At which biaxial strain in the (001) plane does the maximum zone-centre phonon frequency without LO shift of Ni3Si (Cu3Au type) come to 332 cm⁻¹, within 1 cm⁻¹? This is answered with PBEsol in VASP 6.6.1. The calculations cover only the settings -1, 0, +1 and +2 %.

The first run, at 0 %, gives 337 cm⁻¹. The result is too high, but one run cannot show which way to move. A second run at -1 % gives 347 cm⁻¹. The result is further from the target than before. The search turns to +1 %, on the other side. It gives 335 cm⁻¹. The result moved the right way, not far enough. The search goes on to +2 %, which gives 332 cm⁻¹. This meets the target of 332 cm⁻¹ within the tolerance. The search is complete.

All runs described above are collected in the following table. They appear in the order of calculation.

```
strain (%)	max. phonon at Γ, no LO shift (cm⁻¹)
0	337
-1	347
1	335
2	332
```